Our aim was to tune the strain along [010] under uniaxial stress until the density of In2SbCl (Pmn2_1) came within 0.01 g/cm³ of 5.61 g/cm³. All runs were done in VASP with PBEsol. The runs were limited to -2, -1, 0, +1 and +2 %, so no other settings were available to us.

The run at +1 % comes out at 5.56 g/cm³.

Since stretching a crystal usually lowers its density and our value was too low, it made sense to try -1 % next. That run gave 5.61 g/cm³. That is within the tolerance, so the search stops here.